**Looking through crystals that contain aluminium for the right bulk modulus**

Target: a bulk modulus of 56.31 GPa, within 5.00 GPa, among 10 crystals that contain aluminium. Each candidate is calculated separately with MACE-MPA-0+D3(BJ) in MACE 0.3.16. Earlier calculations give the formation energy of every candidate, listed below.

| candidate | structure | formation energy (eV/atom) |
|---|---|---|
| Al2CuAgSe4 | I-4 | -0.583 |
| AlGaIn2O6 | P-3m1 | -2.229 |
| Al3GaIn4Se4S4 | Pm | -0.629 |
| YAlO3 | C2/m | -3.347 |
| AlGa2Sb3 | P3m1 | -0.103 |
| LaLu5ScAlO12 | Cm | -3.727 |
| ScAl3O6 | R-3 | -3.309 |
| Sc2AlInN4 | Pmmm | -1.283 |
| Al2SbAs | R3m | -0.223 |
| Lu2AlGaO6 | P-6m2 | -3.294 |

Past results on crystals that contain aluminium point one way. A higher formation energy usually comes with a lower bulk modulus, and that helps decide what to try.

Starting with Sc2AlInN4, the calculated bulk modulus is 215.20 GPa. The result is above the target, so the next candidate should have a higher formation energy. AlGa2Sb3 has -0.103 eV/atom and comes out at 56.85 GPa. That matches the target of 56.31 GPa, and the search is done after two runs.